Among 9 crystals of two elements, the goal is a maximum zone-centre phonon frequency without LO shift of 796.4 cm⁻¹, within 30.0 cm⁻¹. Candidates are calculated individually with PBEsol using the unnamed plane-wave code.

From earlier calculations, the mean nearest-neighbour distance of each candidate is already known:

| candidate | structure | mean nearest-neighbour distance (Å) |
|---|---|---|
| InN | Pa-3 | 2.130 |
| CoF2 | rutile | 1.980 |
| SrC2 | C2/m | 1.750 |
| V2B | CdI2 type | 2.086 |
| Hf3N4 | Fd-3m | 2.103 |
| TiMo3 | Immm | 2.678 |
| V7Pt | Im-3m | 2.571 |
| Si3N4 | P6_3/m | 1.736 |
| MgSe | zinc blende | 2.571 |

Earlier results show that, for crystals of two elements, those with a larger mean nearest-neighbour distance mostly have a lower maximum zone-centre phonon frequency without LO shift. The choice of candidates follows this.

First up is V7Pt, and its maximum zone-centre phonon frequency without LO shift is 309.6 cm⁻¹.

That is too low, so the next candidate should have a smaller mean nearest-neighbour distance: Hf3N4, with 2.103 Å. It gives 805.4 cm⁻¹.

That is within tolerance, so this crystal is the answer to the search.